Screening films with (010) faces for a crystal with a given surface energy

The task is to pick, from 9 films with (010) faces, a crystal with a surface energy of 1.6 J/m² within 0.1 J/m². We calculate the surface energy with MACE-MPA-0+D3(BJ) in MACE, one candidate at a time. For each candidate the mean nearest-neighbour distance is already known from earlier calculations. These values are collected below.

| candidate | crystal structure | film | mean nearest-neighbour distance (Å) |
|---|---|---|---|
| Al5GaAs4P2(010) | Cm | 12.0 Å | 2.3742 |
| YSc2N3(010) | Immm | 9.3 Å | 2.2205 |
| Al2SiGeO7(010) | Cm | 7.8 Å | 1.7307 |
| InCdAgSe3(010) | Cm | 6.4 Å | 2.5755 |
| InCuSeS(010) | Cc | 4.1 Å | 2.3430 |
| ZrO2(010) | P2_1/c | 5.2 Å | 2.0023 |
| ZrHfO4(010) | Pmmn | 3.6 Å | 2.0010 |
| TaAlN2O(010) | Cc | 9.2 Å | 1.8062 |
| ZnCdO2(010) | Pmc2_1 | 18.2 Å | 2.0314 |

Earlier results for films with (010) faces show that those with a larger mean nearest-neighbour distance mostly have a lower surface energy. This guides the choice of the next candidate. Starting with ZrO2(010), we obtain 2.5 J/m². The value lies above the target, so the next candidate should have a larger mean nearest-neighbour distance. We choose Al5GaAs4P2(010) (2.3742 Å) and obtain 1.0 J/m². The last two results, taken along a straight line, point to a mean nearest-neighbour distance of about 2.2254 Å. Among those left, YSc2N3(010) with 2.2205 Å is nearest, and it gives 1.7 J/m². This crystal is the one we were looking for, found after three runs.